A target band gap among crystals of three elements

Which of 12 crystals of three elements has a band gap of 1.49 eV, within 0.20 eV, is determined by calculating the band gap for one candidate at a time with LAK in VASP. The calculations were performed on structures relaxed in advance with r2SCAN. The table below lists the known mean atomic mass of each candidate.

| candidate | structure | mean atomic mass (u) |
|---|---|---|
| Al2GaSb3 | Imm2 | 81.49 |
| MgSiN2 | Pna2_1 | 20.10 |
| Tl2SeS | Ima2 | 129.95 |
| HfV2Si6 | C222 | 49.88 |
| TaNi6W | P-6m2 | 89.62 |
| SiGeSn2 | P-4m2 | 84.53 |
| CsBrO3 | R3m | 52.16 |
| WSiGe | C2/m | 94.85 |
| InAlN2 | R3m | 42.45 |
| NiPtGe2 | Pm | 99.76 |
| Si5GeP8 | Cc | 32.92 |
| WMoSi4 | Cmme | 65.36 |

For crystals of three elements, earlier results indicate that the band gap is mostly smaller where the mean atomic mass is higher. Candidates are chosen accordingly.

For MgSiN2, the first candidate, a band gap of 5.24 eV is obtained.

With the result too high, TaNi6W is calculated next, as its mean atomic mass of 89.62 u is higher. The value obtained is 0.00 eV.

From a straight line through the two most recent points, a mean atomic mass of about 69.85 u is expected to meet the target. Among those left, WMoSi4 (65.36 u) is nearest, and its result is 0.00 eV.

A lower mean atomic mass is sought because the last value is too low. The candidate InAlN2 (42.45 u) is taken and gives 1.56 eV.

The target of 1.49 eV is met, so this is the crystal that was looked for.